Target: a volume per atom of 10.87 Å³ for Li3AsO4 (Pnma), within 0.02 Å³. Calculations with SevenNet-0+D3(BJ) in SevenNet search over biaxial strain in the (001) plane. Only the settings -1.5, -0.75, 0, +0.75 and +1.5 % are available for runs.

At -1.5 %, the result is 10.63 Å³. The current value is too low. As stretching a crystal usually gives it more volume, the search steps to -0.75 % and obtains 10.71 Å³.

A straight line through the last two runs reaches the target at about +0.75 %. The nearest available setting, +0.75 %, gives 10.87 Å³. That is close enough to 10.87 Å³, within tolerance, so no further run is made.